We want the minimum direct gap of Ba2CdS3 (Pnma) to equal 2.010 eV, within 0.005 eV. The setting we vary is the shear strain between [100] and [001]. Each run is a PBEsol+D3(BJ) calculation in GPAW. All structures had been relaxed in advance. That relaxation used r2SCAN, a different method. Keep in mind that only a few settings are available. They are 0, +1.8, +3.6 and +5.4 %.

First we try +3.6 %. We obtain 1.955 eV.

This value is too low. One run does not tell us which way to go. So we make a second run at +1.8 %, which gives 1.990 eV.

A linear estimate from the last two runs points to about +0.8 %. We cannot use that exact value. The closest setting is 0 %, and it gives 2.011 eV.

This result is within the tolerance. No more runs are needed.